## Finding the biaxial strain in the (100) plane that sets the in-plane stress of NiRu2 (P4/nmm)

The goal is an in-plane stress of 5.34 GPa for NiRu2 (P4/nmm), within 1.00 GPa. We vary the biaxial strain in the (100) plane and calculate with r2SCAN in VASP. Calculations are available only at -2, -1, +1 and +2 %.

At -2 %, the result is -11.80 GPa. Because more stretching needs more tensile stress, a result that is too low points to +1 %. That setting gives 5.47 GPa. This is within the tolerance of the target, so the search stops.